Protocol: the biaxial strain in the (0001) plane needed for a target density of MgZn2CdO4 (P3m1)

Using VASP with PBEsol, I determine at which biaxial strain in the (0001) plane the density of MgZn2CdO4 (P3m1) is 5.43 g/cm³, to within 0.01 g/cm³. The protocol allows runs at -2.25, -1.5, -0.75 and 0 % and at no other settings.

At 0 %, the first calculation yields 5.34 g/cm³.

The result so far is too low. Since stretching a crystal usually lowers its density, I move to -1.5 %, which gives 5.43 g/cm³. This is within the tolerance, so I stop here.